This page records a search among 12 crystals that contain aluminium for an effective hole mass of 0.15 mₑ (tolerance 0.02 mₑ). Calculations were done one by one with PBE+D3 in CP2K. The band gap of each candidate is already known from earlier calculations, and I list it in the table below.

| candidate | structure | band gap (eV) |
|---|---|---|
| Al2AsP | R3m | 1.47 |
| Al3InSb2As2 | Pmm2 | 0.39 |
| Al4C3 | R-3m | 1.41 |
| GaAlAs2 | P-4m2 | 0.94 |
| Al3AsP2 | Cm | 1.46 |
| Al3Ga4SbAs6 | I-4m2 | 0.61 |
| AlInCu2Te4 | I-4 | 0.44 |
| AlGa6InAs6P2 | Cm | 0.39 |
| Al3Sb2As | P3m1 | 0.40 |
| Al2GaAs2P | I-4m2 | 1.34 |
| Al5InAs2P4 | Cm | 1.09 |
| Al2SeS | R3m | 1.29 |

Among crystals that contain aluminium, a larger band gap has mostly gone with a larger effective hole mass in earlier results, so I let that guide which candidate to try.

The first candidate is Al2SeS, and its effective hole mass comes out as 0.54 mₑ.

That is too high, so next is a crystal with a smaller band gap: AlInCu2Te4, with 0.44 eV. It gives 0.14 mₑ.

This is the crystal I was looking for, so the search ends here.